This search looks for the strain along [100] under uniaxial stress that brings the mean nearest-neighbour distance of SrI2 (Pnma) to 3.3568 Å within 0.0007 Å, using VASP with PBE. The settings available for a run are -1.5, -0.75, 0, +0.75 and +1.5 %, and nothing in between.

Running at +0.75 % first, we obtain 3.3535 Å.
That is too low, and one run does not tell us which way to go, so we try 0 % next. It gives 3.3572 Å.
This is within the tolerance of the target, so the search stops here.